Here's a search for the biaxial strain in the (001) plane at which AlGaIn2O6 (Cm) has a volume per atom of 11.40 Å³ (tolerance 0.03 Å³). All runs are PBEsol, done in VASP 6.6.1. Keep in mind that runs are only possible at -2, -1, 0, +1 and +2 %, so the answer has to be one of those settings.

Starting at 0 %, the result is 11.65 Å³. The value so far is too high. Since stretching a crystal usually gives it more volume, the next setting to try is −1 %, which gave 11.53 Å³. A straight line through the last two runs hits the target at about −2.1 %. The nearest setting available is −2 %, which gives 11.40 Å³. This one is inside the tolerance, which ends the search.